## Selection of a crystal with a specified minimum direct gap from crystals that contain mercury

The question addressed was which of 9 crystals that contain mercury attains a minimum direct gap of 2.58 eV, within 0.07 eV. The minimum direct gap was calculated successively for single candidates, using HSE06@PBE with GPAW. The calculations were based on structures relaxed in advance with r2SCAN+D3(BJ).

The table below gives the previously known mean atomic mass of each candidate.

```
candidate    structure  mean atomic mass (u)
HgI             I4/mmm                 163.7
Hg4TeSO8            P2                  77.9
HgCl            I4/mmm                 118.0
Hg3Bi2S2Cl8       C2/m                  91.2
HgI2          P4_2/nmc                 151.5
HgBr            I4/mmm                 140.2
Hg2ICl            I4mm                 140.9
HgF             I4/mmm                 109.8
HgSnSe2            R3m                 119.3
```

The selection is guided by earlier results for crystals that contain mercury, in which a higher mean atomic mass mostly went with a smaller minimum direct gap. For HgCl, calculated first, the result was 3.85 eV. A result above the target was obtained, so Hg2ICl was selected, having a higher mean atomic mass of 140.9 u. The calculation gave 3.33 eV. Since the last result was too high, a candidate with a higher mean atomic mass was taken. For HgI (163.7 u), 2.58 eV was obtained. The target of 2.58 eV is thus met within the tolerance, and the search is concluded after three runs.